Question: at which strain along [001] under uniaxial stress does the volume per atom of Fe3Pt2Re3 (Amm2) come to 13.454 Å³, within 0.020 Å³? I answer it with PET-OMat-S calculations in UPET 0.3.1. Runs are possible at -4.5, -3, -1.5 and 0 % only.

At 0 % the result is 13.728 Å³. Current result: too high. Because stretching a crystal usually gives it more volume, the next setting is -3 %. It gives 13.448 Å³. That meets the target of 13.454 Å³, and I end the search.